Selecting a crystal by density from a set of crystals of four elements

Using PBE calculations in VASP, one crystal at a time, we look among 10 crystals of four elements for a density of 8.209 g/cm³, within 0.300 g/cm³. For each candidate we already know the mean atomic mass, as shown in the following table.

| candidate | mean atomic mass (u) |
|---|---|
| Sr3CdFe2O6 (C2/m) | 48.58 |
| Ca2CdSnS4 (P4/mmm) | 54.94 |
| ScAl2GaN4 (Cm) | 28.08 |
| DyBi2ClO4 (P4/mmm) | 84.99 |
| FeCo2NiPt4 (P-4m2) | 126.59 |
| YScIn2N4 (Pmm2) | 52.44 |
| ZrHfTi2Se8 (Cmm2) | 83.10 |
| Al2GaInN4 (P3m1) | 36.82 |
| Ta4Al8Cu3Pt (Immm) | 82.84 |
| Hf3Rh3SiGe2 (P-6) | 113.06 |

The search is guided by a trend seen in earlier results for crystals of four elements. In these, the ones with a higher mean atomic mass mostly have a higher density as well.

The search opens with Ca2CdSnS4, whose density is 3.940 g/cm³. Since the result is too low, we choose DyBi2ClO4, whose mean atomic mass of 84.99 u is higher. The calculation gives 8.145 g/cm³. With this result the search ends, since the crystal matches the target of 8.209 g/cm³.